Setting the uniaxial stress of Ni3Au2Sn2 (C2/m) by strain along [001] under uniaxial stress

This section determines the strain along [001] under uniaxial stress at which Ni3Au2Sn2 (C2/m) has a uniaxial stress of -1.442 GPa, within 0.100 GPa, using PBE in Quantum ESPRESSO. For this search, the permitted settings are -1.5, -0.75, +0.75 and +1.5 % and no others.

With the first setting, +1.5 %, the value is 1.023 GPa.

So far the value is too high. Since more stretching needs more tensile stress, the next setting lies on the side that corrects this, and -0.75 % gives -0.749 GPa.

According to a straight line through the last two runs, about -1.63 % should meet the target. The run at -1.5 %, the closest setting, gives -1.404 GPa.

This lies within the tolerance, and the search ends here.